Which of these 8 crystals that contain mercury has an effective hole mass of 0.181 mₑ, within 0.030 mₑ? To find out, I calculate the effective hole mass for one candidate at a time with PBEsol in SIESTA. The crystal structures were relaxed beforehand with a different method, r2SCAN. From earlier calculations, the band gap of each candidate is already known. Here they are:

```
candidate   structure  band gap (eV)
Mg4Hg2SeS5       P3m1           0.57
Hg2Pb4SeS5       P3m1           0.51
In2HgS4           I-4           1.26
HgPb3Se4         R-3m           0.48
Ga2HgS4           I-4           1.77
Zn4HgTe5          R3m           0.50
MgCd2Hg3S6       P3m1           0.39
Ba2HgB2O6        R-3m           1.84
```

Earlier results for crystals that contain mercury show that those with a larger band gap mostly have a larger effective hole mass, so I used that to guide the choice.

1. I started with Mg4Hg2SeS5, which gave 0.279 mₑ.
2. That is too high, so the next candidate has a smaller band gap: MgCd2Hg3S6, with 0.39 eV. It gave 0.190 mₑ.

That matches the target of 0.181 mₑ within the tolerance, so this is the crystal I was looking for. It took two runs to find it.